Data on ScN (zinc blende): share of Sc replaced by In and the resulting density

At which share of Sc replaced by In does the density of ScN (zinc blende) come to 3.262 g/cm³, within 0.200 g/cm³? Calculations with PBE in VASP 6.6.1 are used to answer this. Calculations are available only at the following settings: 0, 25, 50, 75 and 100 %.

The search begins at 100 %, which gives 6.637 g/cm³. The search proceeds to 50 % and obtains 5.081 g/cm³. This follows from the first run, made at the edge of the range, having returned too high a value, which left only one side to explore. This is closer, but not yet close enough, so 25 % is tried next, further in the same direction. It gives 4.236 g/cm³. That moved towards the target without reaching it, so the search goes further, to 0 %, which gives 3.339 g/cm³. As this falls within the tolerance, the search is complete.